## Selecting from crystals that contain tellurium a crystal with a required Debye temperature

The question in this section is which of 13 crystals that contain tellurium has a Debye temperature of 171.12 K, to within 5.00 K. The Debye temperature was calculated one candidate at a time with PBEsol in VASP. For each of the candidates, the mean nearest-neighbour distance is known from previous calculations. These values are given below.

```
candidate	structure	mean nearest-neighbour distance (Å)
Li5GaTeN2	P4/mmm	2.096
CdCu2SiTe4	I-42m	2.580
NiTe2	Pa-3	2.599
MgZnCdTe3	P6_3mc	2.712
CdHgTeSe	P3m1	2.698
NaGa2AgTe4	I-4	2.687
Pb4Te2SeS	Pmmm	3.103
LiIn3P2Te2	P-4m2	2.612
Hg4TeS3	P3m1	2.581
Zn2TeS	P3m1	2.402
Li2Cu2TeSe	P4mm	2.599
AlCd2AuTe4	I-42m	2.694
Hg4TeSe2S	P4/mmm	2.726
```

The choice of candidates was guided by earlier results for crystals that contain tellurium, in which a larger mean nearest-neighbour distance is mostly accompanied by a lower Debye temperature. For the first candidate, CdCu2SiTe4, the Debye temperature is 217.58 K. As this is too high, a crystal with a larger mean nearest-neighbour distance was needed, and Hg4TeSe2S, at 2.726 Å, gives 168.09 K. This lies close enough to the target of 171.12 K, so the search ended with this crystal after two runs.